# Finding the biaxial strain in the (0001) plane that gives W2MoN3 (P3m1) a chosen volume per atom

We want the biaxial strain in the (0001) plane at which W2MoN3 (P3m1) has a volume per atom of 12.04 Å³, within 0.03 Å³. To find it, runs are made with PET-MAD-S 1.6 in UPET. A run may be requested at -2, -1, 0, +1 and +2 %, but not at any other setting.

At 0 %, the starting point, the result is 11.84 Å³.

The value so far is too low. Since stretching a crystal usually gives it more volume, the next setting to try is +2 %, which gives 12.14 Å³.

Drawing a straight line through the last two results, we expect the target at about +1.3 %. The nearest setting we can use is +1 %. It gives 11.98 Å³.

The search ends without a setting that fits. Between +1 % and +2 %, which sit next to each other among the available settings, the results bracket 12.04 Å³ but both miss the tolerance. The nearer one is +1 %, giving 11.98 Å³, and a straight-line estimate places the target at about +1.4 %.